We search 13 crystals of four elements for one with a bulk modulus of 50.9 GPa, within 5.0 GPa, and calculate the bulk modulus with PBEsol in VASP for one candidate at a time.

Earlier calculations provide the mean nearest-neighbour distance of each candidate, listed below.

| candidate | structure | mean nearest-neighbour distance (Å) |
|---|---|---|
| KNa3Mg4Sb4 | I4mm | 3.0241 |
| Be2SiSnP4 | I-4 | 2.2149 |
| ScAlIn2O6 | P4/mmm | 2.0294 |
| ScTaPb2O6 | Amm2 | 2.0445 |
| AlIn2Sb2P | P3m1 | 2.5902 |
| ZnAgPS4 | I-4 | 2.1580 |
| Li2ZrWO6 | P4/m | 2.0199 |
| Ga2InB2N5 | I-4m2 | 1.7822 |
| ZnCd2HgS4 | Amm2 | 2.4296 |
| La2TiPbO6 | R-3 | 2.0994 |
| Rb2KAsF6 | Fm-3m | 2.3256 |
| Na6AgAuO2 | Fm-3m | 2.4755 |
| BiSb3Te4Se2 | Cm | 2.9522 |

For crystals of four elements, earlier results show that the bulk modulus mostly falls as the mean nearest-neighbour distance rises, with a larger mean nearest-neighbour distance giving a lower bulk modulus. This steers the search.

Our first calculation, for BiSb3Te4Se2, yields a bulk modulus of 33.8 GPa. The result is too low, so we move to a crystal with a smaller mean nearest-neighbour distance: AlIn2Sb2P, with 2.5902 Å. It gives 50.8 GPa. The result identifies this crystal as the one sought, which completes the search.